For Mg3As2P4 (P-43m), the formation energy is to reach 0.0049 eV/atom, within 0.0100 eV/atom. The share of Mg replaced by Zn needed for this is found with r2SCAN calculations in the unnamed code. Values can be obtained at 0, 33.3, 66.7 and 100 %, but not in between.

At 0 %, the first run gives -0.1573 eV/atom. Too low a result at the end of the range leaves only one direction open. The first run gave such a result. The next run therefore uses 33.3 %. It yields -0.0736 eV/atom. A straight line through the last two points crosses the target at about 65 %. The run at 66.7 %, the nearest setting, gives 0.0073 eV/atom. This meets the target of 0.0049 eV/atom within the tolerance. The search is complete.